**Finding a crystal with a given minimum direct gap among crystals of space group Cm**

Here we search for a minimum direct gap of 0.96 eV, within 0.07 eV, among 13 crystals of space group Cm. Candidates are calculated one at a time with r2SCAN in VASP 6.6.1. For every candidate, the mean atomic mass is known in advance. Here are the values:

| candidate | mean atomic mass (u) |
|---|---|
| Ga2Cd3SnO8 | 52 |
| Ge4SnTe5 | 105 |
| MgZn4CdO6 | 41 |
| Al8AsP7 | 32 |
| Ga7Sb4As3 | 86 |
| Zn2BeHg3Se6 | 101 |
| YGaIn2N4 | 56 |
| AlGaIn2S5O | 50 |
| Ba4Y2ScGaSe10 | 91 |
| Al2Ga2InN5 | 38 |
| Lu2ScNbO7 | 55 |
| Al2GaInP4 | 45 |
| TaNbN2 | 75 |

We pick candidates with one trend in mind. In earlier results for crystals of space group Cm, a higher mean atomic mass mostly came with a smaller minimum direct gap.

The first candidate is Al2GaInP4, and its minimum direct gap comes out as 2.11 eV.

The result is above the target. We therefore pick a crystal with a higher mean atomic mass, TaNbN2 (75 u), and get 0.92 eV.

That is close enough to the target of 0.96 eV, so the search ends with this crystal after two runs.